Search among crystals of space group Fm-3m for a set band gap

Search among 10 crystals of space group Fm-3m for a band gap of 4.76 eV, tolerance 0.09 eV. Method: DSH in VASP 6.6.1, one candidate per run. All geometries come from a prior relaxation with r2SCAN. The table lists the known mean atomic mass of each candidate.

```
candidate,mean atomic mass (u)
Ba2LuSbO6,66.74
Sr2NbAlO6,39.11
Ba2LaSbO6,63.13
Ba2YSbO6,58.13
Ba2ZrTiO6,50.97
Rb2SnCl6,55.82
Rb2SeCl6,51.40
Ba2NbAlO6,49.05
Ba2HfTiO6,59.70
Ba2TiSnO6,53.72
```

Earlier results for crystals of space group Fm-3m show that a higher mean atomic mass mostly goes with a larger band gap. This guides the choice. Run 1 is Ba2LuSbO6. The band gap comes out at 6.77 eV. Too high, so we look for a lower mean atomic mass. Ba2ZrTiO6 has 50.97 u. It gives 4.81 eV. The target was 4.76 eV. This crystal meets it, so the search stops.